The question was at which biaxial strain in its plane the ionisation energy of MoS2 (single layer) reaches 6.15 eV, within 0.01 eV. We answered it with LDA calculations in VASP. Runs were only possible at 0, +1.5, +3 and +4.5 %.

Starting at +3 %, we obtained 6.02 eV. The value was below the target. Since the direction was not yet known, we tried +4.5 % next and got 5.92 eV. A straight line through the last two runs reached the target at about +1.0 %. The nearest available setting was +1.5 %, which gave 6.13 eV. This moved toward the target without reaching it, so we continued to 0 %. The result was 6.15 eV. This was within the tolerance, so the search ended after four runs.